Which of 10 crystals of four elements has an effective hole mass of 1.1 mₑ, within 0.1 mₑ? The effective hole mass is calculated for one candidate at a time with rSCAN in VASP 6.6.1. All structures were taken from an earlier relaxation with PBEsol.

Known minimum direct gaps from earlier calculations, one per candidate:

| candidate | minimum direct gap (eV) |
|---|---|
| ScAl2BiO6 (P-3m1) | 2.9 |
| SiGe2SnO8 (Pm) | 2.4 |
| Ge2SnTe2Se (P3m1) | 0.4 |
| Al3Ga3InAs7 (Cm) | 1.3 |
| LaYAl2O6 (Fm-3m) | 3.6 |
| AlGa2P2N (Cm) | 0.8 |
| Cd4Pb2Se3S3 (P3m1) | 1.5 |
| HfSnPb3O7 (I4mm) | 2.4 |
| Al2BAsP2 (P3m1) | 1.5 |
| Ga2InAs2P (Imm2) | 0.8 |

Earlier results for crystals of four elements show that those with a larger minimum direct gap mostly have a larger effective hole mass. This guides the choice.

For SiGe2SnO8, the first candidate, the calculated effective hole mass is 1.4 mₑ.

The last result is above the target, so Cd4Pb2Se3S3 follows, whose minimum direct gap of 1.5 eV is smaller. It yields 1.1 mₑ.

This is the crystal the search was looking for. It took two runs.